Suppose we need a crystal with a refractive index of 2.48, within 0.04, from a set of 9 crystals of two elements. Calculations with r2SCAN in the unnamed code are done for one candidate after another.

We begin from the band gap of each candidate, known from earlier calculations and shown in the table below.

| candidate | structure | band gap (eV) |
|---|---|---|
| CaSe | P6_3/mmc | 2.894 |
| SiO2 | P3_221 | 6.598 |
| LiF | rock salt | 10.329 |
| GaP | zinc blende | 1.848 |
| GeF3 | Fm-3m | 4.279 |
| ZrO2 | Pca2_1 | 4.398 |
| BiO2 | C2/c | 1.644 |
| Ca3N2 | R-3c | 1.215 |
| TiO2 | C2/m | 3.202 |

The choice is guided by a trend seen in earlier results for crystals of two elements: a larger band gap mostly comes with a lower refractive index.

A first calculation for LiF yields a refractive index of 1.41.

Since the result is too low, we move to ZrO2, whose band gap of 4.398 eV is smaller. Its result is 2.25.

A straight line through the last two results puts the target at a band gap of about 2.774 eV. Of the remaining candidates, CaSe comes nearest with 2.894 eV, and it gives 2.01.

Against expectation, CaSe moved away from the target, a reminder that the band gap is only a rough guide. Being below the target, this points to a smaller band gap, so we try Ca3N2 at 1.215 eV. It yields 2.45.

The result agrees with 2.48 within the tolerance, so this is the crystal that was sought.